We look for the share of Zr replaced by Sn at which ZrO2 (P4_2/nmc) has a volume per atom of 11.768 Å³ (to within 0.030 Å³), using rigid-ion Morse in LAMMPS. Runs can be performed at 25, 50, 75 and 100 %, but not at any intermediate setting.

Starting at 50 %, we obtain 11.275 Å³. This is too low, and one run does not show which way to go, so we try 100 %, which gives 11.763 Å³. This matches the target of 11.768 Å³ within the tolerance, so the search ends.